Here we search for the pressure at which the mean nearest-neighbour distance of BaTi2PbO6 (P4/mmm) equals 2.096 Å to within 0.002 Å, using PBEsol in Quantum ESPRESSO 7.5. The settings we can compute are limited to 0, 5, 10 and 15 GPa.

The starting point is 0 GPa, with a result of 2.130 Å. With the value too high at this point, the physics helps: pressure usually brings the atoms closer together. Following that, the next setting is 10 GPa, which gave 2.097 Å. This is close enough to the target of 2.096 Å, and the search ends after two runs.